**Adjusting pressure to reach a chosen lattice parameter c in Mg4SiSnO8 (P2/m)**

Goal for Mg4SiSnO8 (P2/m): find the pressure that gives a lattice parameter c of 9.2991 Å, to within 0.0200 Å. Runs are done in VASP at the PBE level. Runs can be done only at 0, 3, 6 and 12 GPa.

First run at 0 GPa: 9.4822 Å.

Current value too high. As pressure usually shortens the lattice parameters, 6 GPa is the setting to try now. It gives 9.2429 Å.

Between 0 GPa and 6 GPa the value must cross the target. At 3 GPa the result is 9.3555 Å.

Search ends without a match. 3 GPa and 6 GPa are adjacent settings, and 9.2991 Å falls between their results. Neither is within the tolerance. The nearer one is 6 GPa, with 9.2429 Å. Linear interpolation puts the target at about 4.5 GPa.

In the order they were carried out, the runs were as follows.

```json
[
  {"pressure (GPa)": 0, "c (Å)": 9.4822},
  {"pressure (GPa)": 6, "c (Å)": 9.2429},
  {"pressure (GPa)": 3, "c (Å)": 9.3555}
]
```